# Finding a crystal with a given density of states near the Fermi level among crystals that contain lanthanum

We want to find, among 9 crystals that contain lanthanum, one with a density of states near the Fermi level of 0.61 states/eV per atom, give or take 0.01 states/eV per atom. Candidates are calculated one after another with PBE in SIESTA. Below, each candidate is listed with its known mean atomic mass.

| candidate | mean atomic mass (u) |
|---|---|
| LaInPb (I4_1md) | 154 |
| LaFeO3 (cubic perovskite) | 49 |
| LaPd2Si2 (I4/mmm) | 82 |
| LaAl4 (I4/mmm) | 49 |
| La2CrFeO6 (Fm-3m) | 48 |
| LaCdNiSi (Cmmm) | 85 |
| BaLaMn2Sb4 (I4mm) | 109 |
| LaAg (CsCl type) | 123 |
| CsLa2AsC (P4mm) | 100 |

In earlier work on crystals that contain lanthanum, the density of states near the Fermi level has generally been higher where the mean atomic mass is higher, so we pick candidates with that in mind. We start with LaAl4, which gives 0.50 states/eV per atom. This is below the target, so we move to a crystal with a higher mean atomic mass, namely LaPd2Si2 (82 u), which gives 0.50 states/eV per atom. Since the value is too low, a crystal with a higher mean atomic mass comes next. That is CsLa2AsC, at 100 u, and it yields 0.30 states/eV per atom. For CsLa2AsC, the result moves away from the target, which the rule of thumb did not lead us to expect. Other factors besides the mean atomic mass must play a part, so the search goes on. Since the value is too low, a crystal with a higher mean atomic mass comes next. That is LaInPb, at 154 u, and it yields 0.62 states/eV per atom. That makes this the crystal we were after, and the search is complete.